To find which of 15 crystals that contain aluminium reaches a Young's modulus of 132.51 GPa (within 9.00 GPa), I calculated candidates one after the other using optB88-vdW in VASP. Here is the formation energy for each candidate, taken from earlier calculations:

| candidate | structure | formation energy (eV/atom) |
|---|---|---|
| Li2TiAl | Heusler | 0.04 |
| MnAlCoSi | F-43m | -0.40 |
| TiAl | P4/mmm | -0.42 |
| Al2CoNi | Heusler | -0.62 |
| TaAlRu2 | Heusler | -0.73 |
| Al4PN3 | P-43m | -1.17 |
| Al3Co2 | P-3m1 | -0.50 |
| AlCo3 | Cu3Au type | -0.19 |
| Al2Co | antifluorite | -0.38 |
| YAl3 | Cu3Au type | -0.47 |
| Al2CoPt | Heusler | -0.78 |
| NbAlRu2 | Heusler | -0.65 |
| Al3Co | Cu3Au type | -0.23 |
| LiAlAg2 | Heusler | -0.27 |
| YAlO3 | cubic perovskite | -3.60 |

Among crystals that contain aluminium, a higher formation energy has mostly gone with a lower Young's modulus in earlier results. That steered which candidate I picked next.

First up was AlCo3, with a result of 116.52 GPa. With the result too low, Al2Co came next because of its lower formation energy (-0.38 eV/atom). It gave 131.39 GPa. That puts it within the tolerance, so I stopped the search with this crystal.